# Selection of a crystal by volume per atom from crystals that contain magnesium

To find which of 13 crystals that contain magnesium reaches a volume per atom of 30.111 Å³ to within 0.800 Å³, candidates were calculated in turn using PBEsol as implemented in VASP. The following table lists the candidates with their previously known mean atomic masses.

```
candidate              structure  mean atomic mass (u)
Mg3ZnS3O                    Amm2                 31.31
Ba4Mg2In2Si3Ge              Fmm2                 82.04
Mg2ZnCoO4                   P4mm                 29.61
MgPbO3          cubic perovskite                 55.90
MgCoO2                      P3m1                 28.81
MgZnO2                  I4_1/amd                 30.42
MgCu2SnS4                  I-42m                 49.79
MgZnCd2Se4                  Imm2                 78.80
Mg6SbAs3                    R-3m                 49.24
Mg2PN3                    Cmc2_1                 20.27
MgZnCd2Te4                 P-42m                103.11
MgSc2C2                    P-3m1                 27.65
Ca2MgZnI2N2                 Cmm2                 56.46
```

Among crystals that contain magnesium, a higher mean atomic mass has in earlier results mostly gone with a larger volume per atom, which served as a guide in choosing the next candidate. For MgZnCd2Te4, the first crystal calculated, the volume per atom is 32.351 Å³. The value being too high, the search turns to Ba4Mg2In2Si3Ge, which has a lower mean atomic mass (82.04 u). Its calculated value is 29.969 Å³. After two runs, Ba4Mg2In2Si3Ge gives 29.969 Å³, which satisfies the target.